Calculations with PBEsol in the unnamed code were used to find, among 14 films that contain silicon, one whose work function is 4.605 eV, within 0.050 eV. One candidate was calculated at a time.

Earlier calculations have already provided the mean nearest-neighbour distance of every candidate. These values are listed here:

| candidate | crystal structure | film | mean nearest-neighbour distance (Å) |
|---|---|---|---|
| MgGa2SiN4(100) | I-42m | 4.5 Å | 1.812 |
| HfTiSi2Ge2(110) | F222 | 4.3 Å | 2.566 |
| PdPtSiGe(001) | P2_1/m | 12.2 Å | 2.429 |
| Mg2Si(311) | antifluorite | 11.4 Å | 2.605 |
| Co4SiGe3(010) | Cm | 7.3 Å | 2.271 |
| LaCeFe2Si2(100) | – | 8 Å, Ce at the surface | 2.437 |
| TiNiSi(100) | Pnma | 12.2 Å | 2.360 |
| IrRuSiGe(110) | P4mm | 10.3 Å | 2.496 |
| TiPdSi(110) | half-Heusler | 6.2 Å | 2.449 |
| TiPtSi(010) | Pnma | 5.7 Å | 2.440 |
| CoNi2Si6(100) | Immm | 7.6 Å | 2.303 |
| W2SiGe(11-20) | P-6m2 | 4.7 Å | 2.467 |
| HfTiSi4(110) | F222 | 8.4 Å | 2.530 |
| PdSi(100) | Pnma | 13.9 Å | 2.413 |

For films that contain silicon, a larger mean nearest-neighbour distance has been found in earlier results to go mostly with a smaller work function. The choice was guided by this. The first calculation was done for MgGa2SiN4(100) and gave a work function of 5.697 eV. To bring the result down, Co4SiGe3(010) was taken next, as its mean nearest-neighbour distance of 2.271 Å is larger. It gave 4.823 eV. From a straight line through the last two results, a mean nearest-neighbour distance of about 2.385 Å would be needed. TiNiSi(100), with 2.360 Å, is the closest of those left and gave 4.766 eV. The result exceeded the target, and PdPtSiGe(001), whose mean nearest-neighbour distance was 2.429 Å, was chosen for its larger mean nearest-neighbour distance. It gave 4.578 eV. This lies within the tolerance, and the search was stopped after four runs, with this crystal as the result.